To find a band gap of 5.6 eV, within 0.2 eV, among 11 crystals of space group I-42m, we calculate the band gap of single candidates in turn, with PBEsol in GPAW 26.7.0. The atomic positions and cell shapes come from an earlier relaxation with r2SCAN. Each candidate's mean atomic mass is already available. The table below collects these values.

```
candidate   mean atomic mass (u)
NbCu3Te4                    99.2
Cu2HgSbS4                   72.2
NaLaHf2O6                   61.5
BeCd3S4                     59.3
BeCdPb2As4                 104.4
Cu2HgGeS4                   66.1
BeAl2SiP4                   26.9
BeAl2SiAs4                  48.8
MgCd3S4                     61.2
NaLaZr2O6                   44.0
MgBe3O4                     14.4
```

We let earlier results for crystals of space group I-42m guide the choice. In those, a higher mean atomic mass mostly came with a smaller band gap.

1. Starting with BeCd3S4, we obtain 1.6 eV.
2. The result is below the target. We therefore try MgBe3O4, with a lower mean atomic mass of 14.4 u, and obtain 5.7 eV.

This value is within the tolerance, so this crystal is the one we wanted.